### Searching crystals that contain oxygen for a chosen effective electron mass

Here the question is which of 11 crystals that contain oxygen reaches an effective electron mass of 0.19 mₑ, within 0.03 mₑ. We answer it by calculating one candidate after another with PBEsol in VASP.

The table below collects the minimum direct gap of every candidate, taken from earlier calculations.

```
candidate,structure,minimum direct gap (eV)
CaZnC2O6,R-3,4.933
LuScIn2O6,I-42m,1.665
ZrSnO3,R3m,2.673
SiGe2SnO8,P3,2.937
Ca2HfSnO6,Fm-3m,3.679
HfGeO4,Amm2,4.474
Li3PO4,I-42m,6.508
Zr3SiO8,P-43m,3.976
Cs3AgO,P6_3/mmc,1.523
Ga4SiSnO10,Amm2,2.596
MgZn5O6,C2,0.999
```

For crystals that contain oxygen, earlier results link a larger minimum direct gap to a larger effective electron mass in most cases, and the search relies on this link.

A calculation for Ga4SiSnO10, the first candidate, yields 0.28 mₑ. That is too high, so the next candidate has a smaller minimum direct gap: LuScIn2O6, at 1.665 eV. It gives 0.35 mₑ. Contrary to the rule of thumb, LuScIn2O6 takes the result further from the target. The minimum direct gap evidently does not decide everything, and we continue. Since the value is too high, the search moves to Cs3AgO, whose minimum direct gap is smaller at 1.523 eV. Its result is 0.59 mₑ. The result for Cs3AgO runs against the rule of thumb and moves away from the target. Since the minimum direct gap is not the whole story, the search carries on. Since the value is too high, the search moves to MgZn5O6, whose minimum direct gap is smaller at 0.999 eV. Its result is 0.18 mₑ. This matches the target of 0.19 mₑ, and the search stops after four runs.